Screening crystals that contain gallium for a target Debye temperature

Using PBE in VASP, the Debye temperature is calculated for candidates from 10 crystals that contain gallium in turn until one lies within 20 K of 438 K. The following values of the volume per atom come from earlier calculations on the candidates.

```
candidate	volume per atom (Å³)
SrGa2P2 (P6_3/mmc)	22.902
Al2Ga2SiO8 (C2/m)	10.214
GaIn3Sb4 (Cm)	34.857
Ga2SbP (P-4m2)	25.189
GaIn3O6 (R-3)	12.972
Ga2TlP3 (I-4m2)	23.147
MgGa2O4 (Imma)	10.523
Cs2RbGaF6 (Fm-3m)	20.318
GaAs (Pa-3)	21.907
Al3GaIn2P6 (P31m)	22.553
```

The candidates are crystals that contain gallium. For such crystals that contain gallium, earlier results link a larger volume per atom with a lower Debye temperature in most cases. The choice relies on this link.

The search starts with Al3GaIn2P6, which gives 401 K. To bring the value up, GaAs is calculated next, with a smaller volume per atom of 21.907 Å³. It yields 318 K. The rule of thumb fails for GaAs, whose result lies further from the target. The volume per atom is thus not decisive on its own, and further candidates are calculated. Since the value is below the target, a crystal with a smaller volume per atom is chosen next. This is Cs2RbGaF6 (20.318 Å³), which gives 217 K. The value for Cs2RbGaF6 went the wrong way, which shows that volume per atom does not fully determine the result. The search continues. Since the value is below the target, a crystal with a smaller volume per atom is chosen next. This is MgGa2O4 (10.523 Å³), which gives 631 K. Fitting a straight line to the last two points gives a target volume per atom near 15.089 Å³. GaIn3O6, with 12.972 Å³, is the nearest candidate left and gives 429 K. This is within the tolerance. The search ends after five runs with this crystal.